This search looks for the strain along [010] under uniaxial stress that brings the mean nearest-neighbour distance of Li2PdO2 (Immm) to 1.9893 Å. A deviation of up to 0.0010 Å is accepted. All runs use MACE-MPA-0 in MACE. Runs were possible only at the settings -2.25, -1.5, -0.75 and 0 %.

The starting point is -0.75 %. It gives 1.9801 Å. The value obtained so far is too low. Since stretching a crystal usually moves its atoms apart, the search moves to 0 %. This run gives 1.9895 Å. The result is within the tolerance. No further runs are needed. An interpolation between the runs places an exact value of 1.9893 Å near -0.016 %.